### Determination of the biaxial strain in the (100) plane that yields a target mean nearest-neighbour distance in ZrMoO6 (Pmm2)

Calculations with PET-OMAD-S in UPET 0.3.1 are used to find the biaxial strain in the (100) plane at which the mean nearest-neighbour distance of ZrMoO6 (Pmm2) is 1.8867 Å, within 0.0007 Å. Calculations can be carried out only at -3, -2, -1 and 0 %.

At 0 %, the first calculation yields 1.8887 Å.

The current value is too high. It is known that stretching a crystal usually moves its atoms apart. The search therefore moves to −2 %, which yields 1.8816 Å.

From a linear estimate based on the last two runs, the target lies at about −0.6 %. The next run is therefore made at −1 %, the nearest available setting, and gives 1.8853 Å.

Between −1 % and 0 %, two neighbouring settings, the result passes through the target value of 1.8867 Å, yet neither setting gives a result within the tolerance. −1 % is the closer of the two, with 1.8853 Å. By linear interpolation, the target would be reached at about −0.6 %.